This memo tracks a search on GaInP2 (P3m1). The strain along [1-100] under uniaxial stress is varied until the mean nearest-neighbour distance is 2.422 Å within 0.001 Å. All runs use PET-MAD-S 1.6 in UPET 0.3.1. The run grid is fixed at -3, -2, -1 and 0 %. Points between these settings cannot be run.

At 0 %, the first calculation gives 2.426 Å.

The value so far is too high. Since stretching a crystal usually moves its atoms apart, the next setting is -1 %. It gives 2.422 Å.

The result is close enough to 2.422 Å. The search ends here, after two runs.